Finding the biaxial strain in the (11-20) plane that gives MgZn2CdO4 (P3m1) a chosen mean nearest-neighbour distance

For MgZn2CdO4 (P3m1), a mean nearest-neighbour distance of 2.035 Å is targeted, with a tolerance of 0.001 Å. The biaxial strain in the (11-20) plane is varied, and each setting is calculated with MACE-MPA-0 in MACE. Runs could be carried out at -1, 0, +1 and +2 % and at no other setting.

The first run, at 0 %, gives 2.019 Å.

The value obtained so far was too low. It is known that stretching a crystal usually moves its atoms apart. The next run therefore used +2 %, on the side this points to. It gave 2.035 Å. The result meets the target of 2.035 Å within the tolerance. No further run is needed, and the search ends after two runs.